Goal: a bulk modulus of 122.07 GPa for Hf3N4 (I-43d), within 1.00 GPa, by varying the share of Hf replaced by Zr. All runs use PET-OMat-S in UPET. Only the settings 0, 16.7, 66.7, 83.3 and 100 % are available for runs.

Starting at 16.7 %, the result is 141.12 GPa.

To find the direction from a result that is too high, a second run is made at 66.7 %, giving 126.11 GPa.

The linear estimate from the last two runs is about 80 %. The next run uses the nearest available setting, 83.3 %, and gives 122.54 GPa.

This is within the tolerance, so the search ends.